The question here is at which biaxial strain in the (001) plane the density of Al2InN3 (Cmc2_1) reaches 4.799 g/cm³, within 0.010 g/cm³. It is answered with PBE calculations in the unnamed code. Calculations for this entry are available only at -1.5, 0, +1.5 and +3 %.

The search begins at +3 %, where the result is 4.606 g/cm³. The value so far is too low, and since stretching a crystal usually lowers its density, the next setting to try is 0 %, which gives 4.796 g/cm³. With this the result falls inside the tolerance, so no further runs are needed.